Here the question is which of 12 crystals that contain platinum reaches a maximum zone-centre phonon frequency without LO shift of 259.0 cm⁻¹, within 3.0 cm⁻¹. We answer it by calculating one candidate after another with EAM in LAMMPS.

The table below lists the mean atomic mass of each candidate, which is already known.

| candidate | structure | mean atomic mass (u) |
|---|---|---|
| Ni5Pt | C2/m | 81.4 |
| Fe2Co3Pt3 | Fmmm | 109.2 |
| Pd5Pt | Pmmm | 121.2 |
| Fe5Co6NiPt2 | P4mm | 77.3 |
| Al2Ni3Pt3 | Pmmm | 101.9 |
| TiPt2 | Cmmm | 146.0 |
| Co2PdPt | P4/mmm | 104.8 |
| Cu3Pt2 | R-3m | 116.2 |
| Cu4AgPt | Cm | 92.9 |
| Ni3Pd2Pt3 | P4mm | 121.8 |
| CoNiPt | P3m1 | 104.2 |
| Ni2Pt | I4/mmm | 104.2 |

Among crystals that contain platinum, a higher mean atomic mass mostly goes with a lower maximum zone-centre phonon frequency without LO shift, as earlier results show. The search uses this to pick candidates. The first candidate is Cu3Pt2, and its maximum zone-centre phonon frequency without LO shift is 255.4 cm⁻¹. To raise the result, the next candidate is Fe2Co3Pt3, whose mean atomic mass of 109.2 u is lower. It gives 257.1 cm⁻¹. This meets the target of 259.0 cm⁻¹, so this crystal is the one sought.